**Worked example: searching crystals that contain magnesium for a target density**

The task: among 13 crystals that contain magnesium, find one with a density of 2.9 g/cm³, give or take 0.2 g/cm³. Each candidate is calculated separately with PBEsol, using SIESTA. Each candidate's mean atomic mass is known in advance and listed here.

| candidate | structure | mean atomic mass (u) |
|---|---|---|
| MgF2 | fluorite | 20.8 |
| MgPb2S3 | P-3m1 | 89.1 |
| Na2MgPb | P6_3/mmc | 69.4 |
| Mg3Si2GeAs6 | P31m | 54.3 |
| MgZnCdPbTe4 | Cm | 115.0 |
| LiMgAs | half-Heusler | 35.4 |
| CaMg2CdI2N2 | Cmm2 | 60.4 |
| MgZn3O4 | Pm | 35.6 |
| MgO | R3m | 20.2 |
| Mg2Zn5CdO8 | P1 | 38.5 |
| MgRh | CsCl type | 63.6 |
| MgScAu2 | Heusler | 115.8 |
| MgMoN2 | P6_3/mmc | 37.1 |

Among crystals that contain magnesium, a higher mean atomic mass has mostly gone with a higher density in earlier results, which tells us where to look.

The first candidate is MgF2. Its density comes out as 3.4 g/cm³. That's above the target. Next is MgO, whose mean atomic mass is lower at 20.2 u, and it gives 2.8 g/cm³. That matches the target of 2.9 g/cm³, so the search ends with this crystal.